For AlWO4 (Cmmm), the biaxial strain in the (001) plane is sought that gives a volume per atom of 9.82 Å³ to within 0.02 Å³. Each setting is evaluated with PBEsol in the unnamed plane-wave code. Because the runs were restricted to -0.75, 0, +0.75 and +1.5 %, intermediate settings are not considered here.

The search begins at 0 %, where the result is 9.91 Å³. Given that stretching a crystal usually gives it more volume, and that the present value is too high, the setting -0.75 % follows. Its result is 9.81 Å³. With this value inside the tolerance, no further runs are needed.